This search covers 9 crystals of space group I4_1/a that contain oxygen. The aim is a band gap of 1.174 eV, within 0.100 eV, calculated with GLLB-SC in GPAW, one crystal after another. Before these calculations, another method, PBE, relaxes the crystal structures. Each candidate comes with a known mean atomic mass, as follows:

\begin{tabular}{lr}
\hline
candidate & mean atomic mass (u) \\
\hline
MgCu2O4 & 30.77 \\
HfSiO4 & 45.10 \\
NaIO4 & 35.65 \\
CaWO4 & 47.99 \\
ZrGeO4 & 37.98 \\
CaMoO4 & 33.34 \\
HfGeO4 & 52.52 \\
KIO4 & 38.33 \\
SnSiO4 & 35.13 \\
\hline
\end{tabular}

Earlier results for crystals of space group I4_1/a that contain oxygen show that those with a higher mean atomic mass mostly have a larger band gap. This guides the choice of candidates.

The calculation for HfGeO4, our first pick, gives 6.675 eV.

Above target, so a lower mean atomic mass is next: CaMoO4 (33.34 u) gives 5.471 eV.

Too high. We pick MgCu2O4 with a lower mean atomic mass of 30.77 u and obtain 1.215 eV.

The result meets the target of 1.174 eV, so this crystal is the answer.